A target effective hole mass among crystals of space group Cm

Among 9 crystals of space group Cm, we look for an effective hole mass of 2.3 mₑ within 0.1 mₑ, computing each candidate with rSCAN in GPAW. We take the crystal structures as relaxed with PBEsol and do not relax them again.

Before the search starts, we list the band gap of each candidate from earlier calculations.

| candidate | band gap (eV) |
|---|---|
| Ba3HfAl2O8 | 3.23 |
| Ga8AsP7 | 0.93 |
| Al4SbAs2P | 1.18 |
| Al8AsP7 | 0.82 |
| KPH2SO3 | 5.27 |
| In8AsP7 | 0.73 |
| Al3GaInBP6 | 0.70 |
| Al3InB2P6 | 0.60 |
| Ga4SbAs2P | 0.40 |

The choice follows a trend seen in earlier results for crystals of space group Cm. Those with a larger band gap mostly also have a larger effective hole mass.

We start with Ga8AsP7. The calculation gives 0.2 mₑ. Since the result is too low, we go to a larger band gap: Ba3HfAl2O8, at 3.23 eV, gives 1.9 mₑ. Too low. Next comes KPH2SO3, with a larger band gap of 5.27 eV. We obtain 6.8 mₑ. We end the search after three runs with no crystal found. Applied to the values obtained, the rule that guides the search requires a band gap between 3.23 eV and 5.27 eV. All untried candidates lie outside this window. The closest value is Ba3HfAl2O8's, 1.9 mₑ.